# Screening films with (101) faces by electron affinity

I searched 13 films with (101) faces for an electron affinity of 2.98 eV, allowing 0.06 eV either way, calculating one candidate at a time with PBEsol in VASP. Each candidate's band gap is known from earlier calculations and is given in the following table.

| candidate | crystal structure | film | band gap (eV) |
|---|---|---|---|
| NaInTe2(101) | I4/mcm | 10.8 Å | 0.894 |
| BaZn2P2(101) | I4/mmm | 7.6 Å | 0.647 |
| SrCaF4(101) | P4/mmm | 6.5 Å | 6.385 |
| SrFe2As2(101) | I4/mmm | 3.7 Å | 0.264 |
| HfGeO4(101) | I4_1/a | 8.8 Å | 3.297 |
| NaMgSb(101) | P4/nmm | 11.8 Å | 0.521 |
| Bi2SeO2(101) | I4/mmm | 7.4 Å | 1.692 |
| Bi2SO2(101) | I4/mmm | 7.3 Å | 1.987 |
| RbInTe2(101) | – | 8 Å, Rb at the surface | 1.350 |
| InTe(101) | I4/mcm | 8.1 Å | 0.201 |
| Bi2TeO2(101) | I4/mmm | 7.6 Å | 0.941 |
| SnO2(101) | rutile | 8.0 Å | 0.782 |
| ZrGeO4(101) | I4_1/a | 8.8 Å | 3.331 |

I chose candidates using a trend from earlier results for films with (101) faces. Within this group, a larger band gap is mostly accompanied by a smaller electron affinity.

I calculated Bi2TeO2(101) first. The result was 3.20 eV. That is too high, so I moved to a crystal with a larger band gap: RbInTe2(101), at 1.350 eV. It gave 3.27 eV. RbInTe2(101) did not follow the rule of thumb: its result moved away from the target. So the band gap is only part of the picture, and the search continued. To bring the value down, I turned to a crystal with a larger band gap. That was Bi2SeO2(101), at 1.692 eV, which gave 3.07 eV. Since the result was too high, the next candidate needed a larger band gap. I chose Bi2SO2(101), with 1.987 eV, and got 2.94 eV. The value is close enough to 2.98 eV, so this crystal is the one I wanted, found after four runs.